## Choosing the share of Se replaced by Te that gives In2SeS (R3m) its target mean nearest-neighbour distance

The mean nearest-neighbour distance of In2SeS (R3m) is to be brought to 2.70 Å, within 0.01 Å, by choosing the share of Se replaced by Te. Each run is a PBE+D3(BJ) calculation in the unnamed code. The available settings are 0, 33.3, 66.7 and 100 %. Runs cannot be performed anywhere else.

Starting at 33.3 %, the calculation gives 2.62 Å.

The result is too low. To find the direction a second run is needed: at 66.7 % it gives 2.64 Å.

Since the last step did not go far enough, 100 % is tried next, giving 2.70 Å.

The result agrees with the target of 2.70 Å within the tolerance, so no further runs are needed.

All the runs mentioned so far are given in the table below, in the order of calculation.

```
share replaced (%)  mean nearest-neighbour distance (Å)
33.3                                               2.62
66.7                                               2.64
100                                                2.70
```